The mean nearest-neighbour distance of SiGe (Cm) depends on the biaxial strain in the (010) plane. The setting at which it reaches 2.3808 Å, within 0.0020 Å, is located here by calculations with PBEsol in GPAW 26.7.0. It should be understood that results can be obtained solely at -3, -2, -1 and 0 %.

At 0 %, the starting point, the result is 2.3946 Å. The value obtained so far is too high. Since stretching a crystal usually moves its atoms apart, the next run is made at -2 %, which gives 2.3653 Å. On a linear estimate from the preceding two runs, the target should be met near -0.9 %. The next run is at -1 %, the nearest setting available, and gives 2.3806 Å. The deviation from the target is within the tolerance, and the search ends here.